This search goes through 16 crystals that contain magnesium, calculating the Debye temperature of each in turn with LDA in VASP, until one reaches 815.54 K within 20.00 K. For guidance, the known mean atomic mass of each candidate appears in the following table.

```
candidate     structure  mean atomic mass (u)
MgZnO2             P3m1                  30.4
Mg2Ni            I4/mcm                  35.8
MgZn2CdO4          P3m1                  41.4
MgHgSe2           P-4m2                  95.7
Mg2CdO3           P-3m1                  34.8
MgAg2              Immm                  80.0
MgRh          CsCl type                  63.6
Mg4Te3Se          P-43m                  69.9
Mg2C       antifluorite                  20.2
Mg2ZnO3           P-3m1                  27.0
Mg5SeS4          I4/mmm                  32.9
MgHgS2              R3m                  72.3
MgS            wurtzite                  28.2
Mg2Si      antifluorite                  25.6
Ca2MgO3           P-3m1                  25.4
MgZn2Se3           Imm2                  65.3
```

Guiding the choice is a trend from earlier results for crystals that contain magnesium: those with a higher mean atomic mass mostly have a lower Debye temperature. Starting with Ca2MgO3 gives 724.95 K. Too low. Turning to a lower mean atomic mass, the next candidate is Mg2C (20.2 u), which gives 818.97 K. With a result matching 815.54 K, this crystal is the one looked for. It took two runs.